The question was which of 9 crystals that contain zirconium had a minimum direct gap of 2.1 eV, within 0.1 eV. We calculated the minimum direct gap one candidate at a time, with LDA in SIESTA 5.4.2. Before any of this, the crystal structures had been relaxed with PBE+D3(BJ).

The table below gave the mean atomic mass of each candidate, known before the search started.

```
candidate   structure  mean atomic mass (u)
ZrCl2             R3m                 54.04
ZrSn2Se5S        P3m1                 83.95
ZrHf2S6           R-3                 71.17
Zr3HfSe8         Pmm2                 90.33
ZrSnSe3S           Cm                 79.82
Zr3HfSe6S2         Pm                 82.51
ZrHfTi2O8        Pmm2                 41.12
ZrSnSe3S         P3m1                 79.82
ZrPCl            P3m1                 52.55
```

For crystals that contain zirconium, earlier results suggested that when the mean atomic mass was higher, the minimum direct gap was mostly smaller. That steered the choice.

We started with ZrCl2, which gave 1.5 eV.

Since the result was below the target, we moved to a lower mean atomic mass and took ZrHfTi2O8 (41.12 u), which gave 2.2 eV.

So this crystal was the one, and the search ended.